InN (wurtzite) and its volume per atom: a scan of biaxial strain in the (0001) plane

To find the biaxial strain in the (0001) plane giving InN (wurtzite) a volume per atom of 15.570 Å³ (tolerance 0.030 Å³), a series of PBEsol calculations was carried out in Quantum ESPRESSO. The settings open to calculation are limited to 0, +1, +2 and +3 %.

A first run at 0 % yields 15.397 Å³. At this stage the result is too low. It is known that stretching a crystal usually gives it more volume, so the search moved to +2 %, which gave 15.755 Å³. On a linear estimate from the two latest runs, the target lies near +1.0 %. The nearest setting is +1 %, giving 15.578 Å³. This meets the target within the tolerance, so the search is complete after three runs.